## The biaxial strain in the (100) plane required for a chosen minimum direct gap in TaVMoO8 (Cm)

The minimum direct gap of TaVMoO8 (Cm) depends on the biaxial strain in the (100) plane. We seek the setting that gives 1.884 eV, within 0.010 eV, using calculations with r2SCAN in VASP. The admissible settings for a run are -4.5, -3, -1.5 and 0 %. No other values can be treated.

The first run, at 0 %, gives 1.816 eV. The first run was placed at one end of the range of settings, and its result came out too low. Only settings on one side are left to try, so the search moves to −3 %, which gives 2.011 eV. A straight line through the last two runs reaches the target at about −1.0 %. The nearest available setting is −1.5 %, which gives 1.885 eV. This lies within the tolerance of the target, and the search ends here after three runs.